**Adjusting strain along [0001] under uniaxial stress to reach a chosen transverse strain in Ta4WN5 (P-6m2)**

Aim: find the strain along [0001] under uniaxial stress at which the transverse strain of Ta4WN5 (P-6m2) reaches 0.242 %, within 0.050 %. Calculations with PBEsol in VASP answer this. Runs are possible only at -2, -1, +1 and +2 %.

Start at +2 %. The run gives -0.475 %. The value so far is too low. Since a crystal that is stretched in one direction usually shrinks across it, the next setting is +1 %. It gives -0.243 %.

A linear estimate from the last two runs gives about -1.1 %. The run is made at -1 %, the nearest setting. Result: 0.232 %. This lies within the tolerance. The search is complete after three runs.